The aim is to find the thickness of a film with (111) faces at which the density of states near the Fermi level of TiH2 (fluorite) reaches 0.668 states/eV per atom within 0.005 states/eV per atom. Each run uses optB88-vdW in Quantum ESPRESSO. The structures were not relaxed with the method used here but with PBE. Only the settings 7.7, 12.8, 17.9 and 23 Å are available for calculation.

At 7.7 Å, the first run yields 0.764 states/eV per atom. At the starting setting, which lies at one end of the range, the value came out too high. All remaining candidates lie on one side of this setting. Of these, 17.9 Å was run next. Its result is 0.686 states/eV per atom. The last step went the right way but not far enough. The next run, further on at 23 Å, gives 0.665 states/eV per atom. This is within the tolerance. The search is complete.